Aim: to find the strain along [100] under uniaxial stress at which the density of Ti2N (rutile) reaches 4.951 g/cm³, within 0.005 g/cm³. Method: PBE calculations in the unnamed code. Calculations can be carried out at the following settings only: -3, -1.5, 0, +1.5 and +3 %.

Run 1, at 0 %, gives 4.898 g/cm³. The current result is too low. It is known that stretching a crystal usually lowers its density, so the search moves to −1.5 %, where the value is 4.922 g/cm³.

The last two runs, joined by a straight line, place the target at about −3.3 %. At −3 %, the nearest setting available, the result is 4.950 g/cm³. This is within the tolerance, and the search ends.